Among 9 crystals that contain magnesium, one with a maximum zone-centre phonon frequency without LO shift within 10 cm⁻¹ of 572 cm⁻¹ is sought. Calculations are performed with PBEsol in VASP for a single candidate at a time.

As a basis for the selection, the table lists the previously known mean atomic mass of each candidate.

<table>
<tr><th>candidate</th><th>structure</th><th>mean atomic mass (u)</th></tr>
<tr><td>BaMgAgN</td><td>F-43m</td><td>71</td></tr>
<tr><td>MgCuO2</td><td>R3m</td><td>30</td></tr>
<tr><td>Mg3ZnO4</td><td>P-6m2</td><td>25</td></tr>
<tr><td>Mg2BiCl</td><td>R3m</td><td>73</td></tr>
<tr><td>Mg2AsCl</td><td>R3m</td><td>40</td></tr>
<tr><td>Mg3Ag2P2S</td><td>P4/mmm</td><td>48</td></tr>
<tr><td>MgZn2CdS4</td><td>Amm2</td><td>49</td></tr>
<tr><td>Mg2SbCl</td><td>R3m</td><td>51</td></tr>
<tr><td>MgSiAsP</td><td>I2_12_12_1</td><td>40</td></tr>
</table>

The choice of candidates is guided by earlier results for crystals that contain magnesium, in which a higher mean atomic mass mostly accompanies a lower maximum zone-centre phonon frequency without LO shift.

Starting with MgSiAsP, one obtains a maximum zone-centre phonon frequency without LO shift of 464 cm⁻¹. This is too low, so a crystal with a lower mean atomic mass is taken next. The choice is Mg3ZnO4, with a mean atomic mass of 25 u, and it gives 573 cm⁻¹. This result matches the target within the tolerance, so the crystal is the one being looked for. The search required two runs.